Finding the biaxial strain in the (001) plane at which Be2Cd3Se4S (I-4m2) reaches a set minimum direct gap

At which biaxial strain in the (001) plane does the minimum direct gap of Be2Cd3Se4S (I-4m2) reach 1.01 eV, within 0.01 eV? I answer this with PBEsol calculations in VASP 6.6.1. The workflow only runs at a fixed set of settings, so I can choose among -3, -1.5, 0, +1.5 and +3 % and no other values.

At 0 %, the first calculation yields 0.96 eV.

Since the result is too low and one point does not show the direction, I add a run at +1.5 %. It yields 1.01 eV.

This result is close enough to the target of 1.01 eV, and I end the search after two runs.